## Screening crystals with the zinc-blende structure by minimum direct gap

Using PBEsol in GPAW, we calculate the minimum direct gap of candidates from a set of 15 crystals with the zinc-blende structure, one at a time, until one lies within 0.20 eV of 3.10 eV. The crystal structures had been relaxed with r2SCAN before these calculations.

We already know the mean atomic mass of all candidates. Here it is:

```
candidate  mean atomic mass (u)
AgI                         117
CuCl                         49
SiGe                         50
CdTe                        120
CdS                          72
GaP                          50
BeO                          13
GaAs                         72
CdSe                         96
ZnS                          49
BeS                          21
AlN                          20
AlP                          29
CuI                          95
ZnTe                         96
```

The choice is guided by what earlier results show for crystals with the zinc-blende structure: where the mean atomic mass is higher, the minimum direct gap is mostly smaller.

1. The search begins with CuCl. Its minimum direct gap is 0.18 eV.
2. To bring the result up, we choose BeO, whose mean atomic mass of 13 u is lower. Its result is 7.40 eV.
3. Fitting a straight line to the last two results gives a mean atomic mass of about 34 u. The best match left is AlP (29 u), which comes out at 3.16 eV.

Its value is close enough to 3.10 eV, which makes it the crystal we wanted. The search took three runs.